## The substitution energy across nitrogen-doped crystals and the search for a match

We searched 8 nitrogen-doped crystals for a substitution energy of 6.020 eV (within 0.300 eV). The substitution energy of each candidate was computed in turn with r2SCAN in the unnamed code. The following table collects the change in volume per atom for each candidate, as obtained in earlier calculations.

\begin{tabular}{lrrr}
\hline
candidate & crystal structure & defect & change in volume (\%) \\
\hline
SnGeSiC & R3m & N-doped, cell of 28 atoms & 0.418 \\
LuScAl2O6 & P-3m1 & N-doped, cell of 30 atoms & 0.742 \\
Lu2TaNbO8 & P2 & N-doped, cell of 24 atoms & 0.647 \\
SrCu2O3 & Cmmm & N-doped, cell of 36 atoms & 0.176 \\
Ti3WC2 & Ima2 & N-doped, cell of 24 atoms & -0.776 \\
Hf8C5 & R-3m & N-doped, cell of 26 atoms & -0.824 \\
SiSn & Cm & N-doped, cell of 32 atoms & -5.180 \\
TaWO4 & P-42\_1m & N-doped, cell of 24 atoms & 0.130 \\
\hline
\end{tabular}

In earlier results for nitrogen-doped crystals, candidates with a larger change in volume per atom mostly also had a higher substitution energy, so we let the change in volume per atom steer the search.

We begin with N-doped Lu2TaNbO8, whose substitution energy comes out at 5.322 eV.

Since the value is too low, the next candidate should have a larger change in volume per atom. We chose N-doped LuScAl2O6, with 0.742 %, and found 6.098 eV.

This meets the target of 6.020 eV within the tolerance, so the search ends with this crystal.